The target is a minimum direct gap of 1.1 eV, within 0.1 eV, among 13 films that contain nitrogen. We evaluate the candidates singly with PBEsol in VASP.

Previous calculations supply the mean nearest-neighbour distance for each candidate, listed here.

```
candidate,crystal structure,film,mean nearest-neighbour distance (Å)
Ga2PN(11-20),P3m1,3.5 Å,1.941
Al3SbPN(010),Cm,3.6 Å,2.033
GaInN2(11-20),P3m1,10.1 Å,1.959
AlN(11-20),wurtzite,7.8 Å,1.841
KSeCN(010),Pbcm,10.0 Å,1.751
Y2Si3N4O3(100),P-42_1m,3.8 Å,1.779
Y2ScGaN4(11-20),–,"8 Å, Ga at the surface",2.029
LiMgN(101),P4_2/mmc,5.8 Å,2.083
MgSiN2(110),I-42d,8.1 Å,1.792
Mg2Be4P3N(010),Cm,5.3 Å,1.984
Al2In3As4N(010),R3m,8.1 Å,2.381
In5AsP2N2(100),I-4m2,3.9 Å,2.251
Sc2AlIn3N6(010),C2/m,14.4 Å,2.145
```

The search draws on earlier results for films that contain nitrogen, in which the minimum direct gap is mostly smaller where the mean nearest-neighbour distance is larger.

For AlN(11-20), the first candidate, we obtain a minimum direct gap of 2.7 eV. Too high. The next candidate, LiMgN(101), has a larger mean nearest-neighbour distance (2.083 Å) and yields 1.1 eV. This crystal meets 1.1 eV, and the search concludes.